## Searching among crystals of space group P-3m1 for a wanted formation energy

Target: a formation energy of -0.7670 eV/atom, with a tolerance of 0.0300 eV/atom. Candidates: 8 crystals of space group P-3m1. Each is calculated in turn with PBEsol in VASP. Below, each candidate appears with its mean atomic mass, which is already known.

| candidate | mean atomic mass (u) |
|---|---|
| Ni2Pt | 104 |
| Al3NiRu2 | 57 |
| In3Rh2 | 110 |
| VCrSe2 | 65 |
| In2CuCl3 | 67 |
| LaSc2TiO6 | 37 |
| Nb2Mo | 94 |
| Li3LaBi2 | 96 |

Earlier results for crystals of space group P-3m1 show that those with a higher mean atomic mass mostly have a higher formation energy. We use this to guide the choice.

The calculation for LaSc2TiO6, our first candidate, gives a formation energy of -3.2337 eV/atom. The result is below the target, which points to a crystal with a higher mean atomic mass. For Li3LaBi2, with a mean atomic mass of 96 u, the value obtained is -0.7680 eV/atom. With -0.7680 eV/atom, Li3LaBi2 is close enough to -0.7670 eV/atom, and the search ends after two runs.